## Tuning the mean nearest-neighbour distance of BaZr3O6 (R32) by pressure

This memo reports a search for the pressure at which BaZr3O6 (R32) has a mean nearest-neighbour distance of 2.123 Å, to within 0.002 Å. All runs use PET-MAD-S 1.6+D3(BJ) in UPET. Only the following settings can be checked: 0, 5, 10 and 15 GPa.

Starting at 0 GPa yields 2.134 Å.

Current result: too high. It is known that pressure usually brings the atoms closer together. That points to 5 GPa, which gives 2.122 Å.

The result meets the target (2.123 Å) within tolerance. Search complete.